## Tuning the formation energy of Ti3Co3Si2Ge (P-62m) by share of Co replaced by Pt

Question: at which share of Co replaced by Pt does the formation energy of Ti3Co3Si2Ge (P-62m) reach −0.854 eV/atom, within 0.008 eV/atom? Calculations with PET-OMat-S in UPET 0.3.1 are used to answer it. Only the following settings can be checked: 0, 33.3, 66.7 and 100 %.

First, at 100 %: −0.871 eV/atom. Too low at the extreme setting means every candidate left lies on one side of it. The next run uses 33.3 % and returns −0.776 eV/atom. The target lies between the results at 33.3 % and 100 %, so 66.7 %, between the two, is next. It gives −0.830 eV/atom. No available setting meets the target. Neighbours 66.7 % and 100 % bracket −0.854 eV/atom, yet both miss the tolerance. Closest: 100 %, at −0.871 eV/atom. Linear interpolation puts the target at about 86 %.